To determine the strain along [001] under uniaxial stress at which BaSrTi2O6 (P4/mmm) attains a maximum zone-centre phonon frequency without LO shift of 666 cm⁻¹, within 4 cm⁻¹, a series of PBE calculations was carried out in Quantum ESPRESSO 7.5. Calculations are available only at -1.5, -0.75, 0, +0.75 and +1.5 %, so the search is confined to these settings.

A first run at 0 % produces 683 cm⁻¹. The value is too high, but the direction of the required change is not yet known. A calculation at -1.5 % gives 726 cm⁻¹. From the last two runs, a linear estimate puts the target at roughly +0.59 %. The closest setting that can be used is +0.75 %, where the value is 664 cm⁻¹. This is close enough to the target of 666 cm⁻¹, and the search ended after three runs.